Among 11 crystals of space group I4mm, we search for one with a formation energy of −2.59 eV/atom, within 0.09 eV/atom. Candidates are calculated one at a time with PBE+D3(BJ) in VASP 6.6.1.

Earlier calculations provide the volumes per atom below for the candidates.

| candidate | volume per atom (Å³) |
|---|---|
| ZnSn3O4 | 17.050 |
| InAuSn | 22.514 |
| ZrGePb2O6 | 12.836 |
| InCuSn | 20.368 |
| ZnCuSn2O4 | 16.157 |
| Ca3NbAsO7 | 13.513 |
| ZnSn7O8 | 17.181 |
| Bi3SbBr4O4 | 20.665 |
| Fe4Te3S | 19.291 |
| Ca3TaBiO7 | 16.160 |
| MgSn7O8 | 17.429 |

The choice is guided by earlier results for crystals of space group I4mm: where the volume per atom is larger, the formation energy is mostly higher as well.

InAuSn comes first and gives −0.09 eV/atom. To lower the result, Ca3NbAsO7 is chosen for its smaller volume per atom of 13.513 Å³. It gives −2.53 eV/atom. The result meets the target of −2.59 eV/atom within tolerance, and the search ends with this crystal after two runs.